**Crystals of three elements: search by effective hole mass**

We search 16 crystals of three elements for one with an effective hole mass of 1.389 mₑ, within 0.090 mₑ, and calculate each candidate in turn with r2SCAN+rVV10 in VASP. We take the structures from an earlier relaxation with PBEsol.

Previous calculations supply the band gap for all candidates. We list them here.

| candidate | structure | band gap (eV) |
|---|---|---|
| SrWS4 | I4_1/a | 1.33 |
| ScInN2 | P3m1 | 1.58 |
| TiSiC2 | R3m | 1.53 |
| LaAlO3 | Imma | 4.30 |
| AgInTe2 | I-42d | 0.52 |
| GaAlP2 | I-42d | 1.85 |
| SiTeO4 | Cmmm | 0.36 |
| InTlTe2 | I4/mcm | 0.48 |
| ScGaN2 | P3m1 | 1.35 |
| Al2Ga3N5 | Cm | 3.04 |
| LuVO4 | I4_1/amd | 3.27 |
| SrWO4 | I4_1/a | 4.73 |
| ZnGeO2 | Pmc2_1 | 2.40 |
| GeTeO4 | Cmmm | 0.71 |
| Hf3SnO8 | Immm | 3.33 |
| Si3GeO8 | C2 | 5.43 |

The choice of candidates follows earlier results for crystals of three elements, in which those with a larger band gap mostly show a larger effective hole mass.

First comes SrWO4, with a result of 2.451 mₑ.

This is too high, so we move to a crystal with a smaller band gap: LuVO4, with 3.27 eV. It gives 4.211 mₑ.

The result for LuVO4 runs against the rule of thumb, so other factors besides the band gap play a part. Since the value is too high, we try InTlTe2, which has a smaller band gap (0.48 eV). It gives 0.321 mₑ.

Fitting a straight line to the last two results gives about 1.25 eV for the band gap. The closest candidate left is SrWS4 (1.33 eV), which yields 1.259 mₑ.

From the last two points, a straight line gave about 1.45 eV for the band gap at the target. TiSiC2, with 1.53 eV, was nearest among those left and gave 1.388 mₑ.

This is the crystal we look for, and no further candidates are needed.